We determine the biaxial strain in the (100) plane at which the density of Sc2AlGa (Cmmm) reaches 4.12 g/cm³ to within 0.01 g/cm³, using PET-OMAD-S calculations in UPET 0.3.1. No settings other than 0, +0.8, +1.6 and +2.4 % were included in the calculations.

At +2.4 %, the first run returns 4.08 g/cm³. The present value is too low. Because stretching a crystal usually lowers its density, the appropriate next setting is +1.6 %, and this yields 4.12 g/cm³. As this matches 4.12 g/cm³ within the tolerance, the procedure is complete after two runs.